Locating a crystal of specified minimum direct gap among crystals of three elements

The 12 crystals of three elements considered here are calculated one at a time with r2SCAN in VASP 6.6.1, until one gives a minimum direct gap of 2.79 eV within 0.10 eV. All structures used here had first been relaxed with LDA.

The candidates and their known mean atomic masses are listed here.

```
candidate  structure  mean atomic mass (u)
Cu4WO4        I4/mmm                 55.78
GaTlSe2       I4/mcm                108.01
BaSnS2        P2_1/c                 80.04
Mg2TiO4       P4_122                 22.92
CsCd4As3      P4/mmm                100.91
MgZnF4          Cmmm                 27.61
ScIn5N6         P31m                 58.59
In2Si2O7        C2/m                 36.16
BaTiO3          Amm2                 46.64
GaAlSb2           Cm                 85.06
La2I3Br3        Amm2                112.28
TaAlO4         P-4m2                 45.32
```

Within crystals of three elements, earlier work shows that a smaller minimum direct gap is mostly found together with a higher mean atomic mass, and candidates are chosen accordingly.

Starting with GaTlSe2, one obtains 0.57 eV.

With the result below the target, ScIn5N6 follows, having a mean atomic mass of 58.59 u, which is lower. Its result is 1.11 eV.

The value lies below the target, so MgZnF4, whose mean atomic mass of 27.61 u is lower, is calculated next, giving 5.89 eV.

A straight line through the last two results puts the target at a mean atomic mass of about 47.70 u. Of the candidates left, BaTiO3 comes nearest (46.64 u), and it gives 2.72 eV.

This crystal meets the target within the tolerance and is the one sought, found after four runs.